Task: pick out, from 12 bismuth-doped crystals, one with a substitution energy of 1.2 eV (within 0.1 eV). The substitution energy comes from SevenNet-l3i5 runs in SevenNet 0.13.0, one crystal per run. From earlier calculations we have the distance to the site's neighbours of all candidates. The table lists them.

```json
[
  {"candidate": "ZrHfN2", "crystal structure": "P-3m1", "defect": "Bi-doped, cell of 32 atoms", "mean distance to neighbours (Å)": 2.51},
  {"candidate": "Hf2SiSnO8", "crystal structure": "I-4m2", "defect": "Bi-doped, cell of 48 atoms", "mean distance to neighbours (Å)": 2.09},
  {"candidate": "Zn3CdSeS3", "crystal structure": "R3m", "defect": "Bi-doped, cell of 32 atoms", "mean distance to neighbours (Å)": 2.75},
  {"candidate": "TaSe2", "crystal structure": "–", "defect": "Bi-doped, sheet, cell of 36 atoms", "mean distance to neighbours (Å)": 3.03},
  {"candidate": "GeSn", "crystal structure": "P3m1", "defect": "Bi-doped, cell of 24 atoms", "mean distance to neighbours (Å)": 2.82},
  {"candidate": "SiGeSn2", "crystal structure": "P3m1", "defect": "Bi-doped, cell of 32 atoms", "mean distance to neighbours (Å)": 2.76},
  {"candidate": "Si9Ge", "crystal structure": "R3m", "defect": "Bi-doped, cell of 40 atoms", "mean distance to neighbours (Å)": 2.65},
  {"candidate": "Ge", "crystal structure": "Pm-3m", "defect": "Bi-doped, cell of 32 atoms", "mean distance to neighbours (Å)": 2.91},
  {"candidate": "SiGe6", "crystal structure": "R-3m", "defect": "Bi-doped, cell of 42 atoms", "mean distance to neighbours (Å)": 2.73},
  {"candidate": "CdCuGe", "crystal structure": "Ima2", "defect": "Bi-doped, cell of 24 atoms", "mean distance to neighbours (Å)": 2.93},
  {"candidate": "PtTe2", "crystal structure": "–", "defect": "Bi-doped, sheet, cell of 36 atoms", "mean distance to neighbours (Å)": 3.09},
  {"candidate": "PbTe", "crystal structure": "rock salt", "defect": "Bi-doped, cell of 32 atoms", "mean distance to neighbours (Å)": 3.22}
]
```

For bismuth-doped crystals, earlier results link distance to the site's neighbours and substitution energy. Where the distance to the site's neighbours is larger, the substitution energy is mostly lower. That steers the search.

Bi-doped ZrHfN2 comes first. Its substitution energy is 6.8 eV. Too high. The next candidate should have a larger distance to the site's neighbours. We take Bi-doped PbTe (3.22 Å), which gives 0.5 eV. A straight line through the last two results puts the target at a distance to the site's neighbours of about 3.14 Å. Of the candidates left, Bi-doped PtTe2 comes nearest, at 3.09 Å, and it gave 1.2 eV. This crystal meets the target of 1.2 eV. The search is complete.